Identifying a crystal with the required maximum zone-centre phonon frequency without LO shift among crystals of space group Cm

From a set of 12 crystals of space group Cm, a crystal with a maximum zone-centre phonon frequency without LO shift of 745 cm⁻¹ is sought, with a tolerance of 20 cm⁻¹. The maximum zone-centre phonon frequency without LO shift is computed for one candidate at a time using PET-OMAD-S in UPET.

For all candidates, the bulk modulus has already been calculated. The values are collected below.

```
candidate    bulk modulus (GPa)
Cu2HgPbSeS3                  63
In6AsP5                      63
TaNb5N6                     297
ZnCd2Hg2S5                   62
Li2HgSnSe3S                  34
ScGa4InN6                   162
InB5Sb5As                    88
AlGaIn4P6                    70
AlGa4As2P3                   73
TaW3CN3                     278
TiTa5Si3C3                  198
Mg6TeSe2S3                   48
```

The selection of candidates is guided by earlier results for crystals of space group Cm, in which a higher bulk modulus mostly goes with a higher maximum zone-centre phonon frequency without LO shift. For AlGaIn4P6, the first crystal considered, the calculation gives 400 cm⁻¹. The value lies below the target. The search therefore moves to TaW3CN3, whose bulk modulus of 278 GPa is higher, and obtains 741 cm⁻¹. With this result the search is complete after two runs. The crystal matches 745 cm⁻¹ within the tolerance.